The task is to find which of 14 crystals of space group P3m1 has a mean nearest-neighbour distance of 2.270 Å, within 0.020 Å. The mean nearest-neighbour distance is calculated for one candidate at a time with GFN1-xTB in tblite.

The table below gives the known mean atomic mass for every candidate.

| candidate | mean atomic mass (u) |
|---|---|
| Si5Ge3 | 44.8 |
| Si4Ge3C | 42.8 |
| Al2Ga6As7P | 64.2 |
| AlGaAsP | 50.7 |
| SiC3 | 16.0 |
| Al4In2AsP5 | 47.3 |
| In4SbAs3 | 100.7 |
| AlGa2InAs4 | 72.6 |
| Ga4SbN3 | 55.3 |
| AlGaIn4As6 | 83.8 |
| SiSn5 | 103.6 |
| Cu2BrCl | 60.6 |
| AlGaInP3 | 50.7 |
| WSeS | 98.3 |

Among crystals of space group P3m1, a higher mean atomic mass mostly goes with a larger mean nearest-neighbour distance, according to earlier results. This guides the choice of candidates. The first run, for Al4In2AsP5, yields a mean nearest-neighbour distance of 2.420 Å. Since the value is above the target, a crystal with a lower mean atomic mass is chosen next. This is Si4Ge3C, at 42.8 u, and it gives 2.265 Å. That is within the tolerance, which ends the search with this crystal.